Candidate by candidate, PBE calculations in the unnamed code test 10 crystals of space group I4/mmm for a density within 0.10 g/cm³ of 3.36 g/cm³. Below, each candidate appears with its known mean atomic mass.

```
candidate,mean atomic mass (u)
CdTeS4,61.38
SnH5,20.62
Ge3SnTe4,105.88
Zr3AlN4,44.59
MgTl2O2,93.01
AlC,19.50
NbAl2F3,33.98
Be3Cd,34.86
Pb4Te3Se,161.32
Ti3O,39.90
```

Earlier data on crystals of space group I4/mmm suggest that the mean atomic mass and the density rise together: a higher mean atomic mass mostly comes with a higher density. The choice of candidates follows this.

The search starts with Ge3SnTe4. Its density is 6.14 g/cm³. That is too high, so we pick a crystal with a lower mean atomic mass: AlC, with 19.50 u. It gives 3.32 g/cm³. The result meets the target of 3.36 g/cm³, so this crystal is the answer.